Sought: a crystal among 11 crystals that contain cadmium with a formation energy of -2.4043 eV/atom, to within 0.0400 eV/atom. Calculations use PBEsol in Quantum ESPRESSO, one candidate after another.

Already available for each candidate is its mean atomic mass, as follows.

```
candidate,structure,mean atomic mass (u)
RbKCd2F6,Fm-3m,46.3
CdCoPb2O4,P4/mmm,81.2
Zn5CdTe6,P31m,100.4
MnCdS2,R3m,57.9
CdSb2O6,P-31m,50.2
Cd3HgSe4,Pm,106.7
Cd3SnTe4,P4/mmm,120.8
CdCu2GeSe2S2,C2,66.8
ZnCdHgTe3,P3m1,126.9
Cd2Cu3Se2S3,R3m,67.0
La6InCdC2,P4/mmm,108.5
```

Earlier results for crystals that contain cadmium link mean atomic mass and formation energy: where the mean atomic mass is higher, the formation energy is mostly higher. This rule guides the search.

The first calculation, for MnCdS2, gives -0.5224 eV/atom.

That is too high, so a crystal with a lower mean atomic mass comes next: RbKCd2F6, with 46.3 u. It gives -2.4120 eV/atom.

Its result matches the target of -2.4043 eV/atom within the tolerance, and the search stops after two runs.